## The mean nearest-neighbour distance of ZrRuSi (P-62m) as a function of biaxial strain in the (0001) plane

For ZrRuSi (P-62m), which biaxial strain in the (0001) plane brings the mean nearest-neighbour distance to 2.5772 Å, give or take 0.0007 Å? We find out by running PBE in the unnamed plane-wave code. Calculations can be done at -3, -2, -1 and 0 % and at no other settings.

We start at -3 % and get 2.5741 Å. We are too low at the moment. Recall that stretching a crystal usually moves its atoms apart. Following that, we try -2 % next, which gives 2.5768 Å. That is within the tolerance, so the search ends here after two runs.